## Searching crystals that contain sulfur for one with the wanted density

I looked for one of 12 crystals that contain sulfur with a density of 7.32 g/cm³ within 0.20 g/cm³, calculating the candidates one by one with LDA in SIESTA 5.4.2. For guidance, the table below gives the known mean atomic mass of each candidate.

| candidate | structure | mean atomic mass (u) |
|---|---|---|
| Mg3Zn3TeSe3S2 | P31m | 58.14 |
| GaS | R-3m | 50.89 |
| NbS | rock salt | 62.48 |
| Sn2SeS | R-3m | 87.11 |
| Zn5Te2SeS2 | R3m | 72.52 |
| MgZn3S4 | Pm-3m | 43.59 |
| Mg6SeS5 | P-62m | 32.09 |
| Nb2PdS6 | C2/m | 53.84 |
| W2Se3S | C2/m | 106.11 |
| InS | wurtzite | 73.44 |
| CdHg4S5 | I-4m2 | 107.51 |
| HgPb3S4 | R-3m | 118.80 |

I chose candidates with one trend in mind: in earlier results for crystals that contain sulfur, those with a higher mean atomic mass tend to have a higher density.

The search began with NbS, giving 6.75 g/cm³. That is too low, so the next candidate had a higher mean atomic mass: InS, at 73.44 u. It gave 4.59 g/cm³. InS went the wrong way, contrary to the rule of thumb, which shows that the mean atomic mass is not the whole story. Being below the target, this pointed towards a higher mean atomic mass, so I took HgPb3S4 next, with a mean atomic mass of 118.80 u, and got 8.26 g/cm³. A linear estimate based on the last two runs points to a mean atomic mass of about 107.18 u, so I took CdHg4S5, whose mean atomic mass of 107.51 u is the nearest remaining. It gave 7.23 g/cm³. So this is the crystal in question, and the search ended after four runs.